# Finding the biaxial strain in the (0001) plane that gives Li8HfO6 (R-3) a chosen density

The aim is to find the biaxial strain in the (0001) plane that brings the density of Li8HfO6 (R-3) to 4.122 g/cm³ within 0.008 g/cm³. We calculate this with PET-OMat-S in UPET. We compute this quantity only at -1, 0, +1 and +2 %.

A first calculation at 0 % gives 4.069 g/cm³.

With the current value too low, we turn to −1 %, because stretching a crystal usually lowers its density. This run yields 4.125 g/cm³.

This run satisfies the tolerance and completes the search.

The runs, interpolated, reach precisely 4.122 g/cm³ at approximately −0.95 %.